This section searches for the strain along [100] under uniaxial stress that gives Zr2NbWC4 (C2/m) a transverse strain of 0.7 %, within 0.1 %, using PET-OMat-S in UPET 0.3.1. The workflow can run calculations only at -2.4, -1.2, +1.2 and +2.4 %.

At +2.4 %, the first calculation gives -0.6 %. The next run uses +1.2 %. It was chosen because the value so far is too low and because a crystal that is stretched in one direction usually shrinks across it. The result is -0.3 %. Fitting a straight line to the last two runs places the target at about -2.8 %. We take -2.4 %, the nearest available setting, which yields 0.7 %. That is close enough to 0.7 % to fall within the tolerance, and the search stops after three runs.